## Finding the share of Ni replaced by Al that gives BaNiO2 (Cmcm) the lattice parameter c we want

To find the share of Ni replaced by Al at which the lattice parameter c of BaNiO2 (Cmcm) comes to 4.728 Å (within 0.005 Å), I did a series of PBEsol calculations with the unnamed code. Runs are possible at 0, 6.25, 12.5 and 25 % and at no setting in between.

First I tried 6.25 % and got 4.705 Å. Since the value was too low and a single run gives no direction, I tried 12.5 % next and got 4.685 Å. Since the last step went the wrong way, I switched to 0 % on the other side and got 4.730 Å. That was close enough, so the search ended after three runs.

For reference, here are all of these runs in a table, in the order they were done.

```
share replaced (%),c (Å)
6.25,4.705
12.5,4.685
0,4.730
```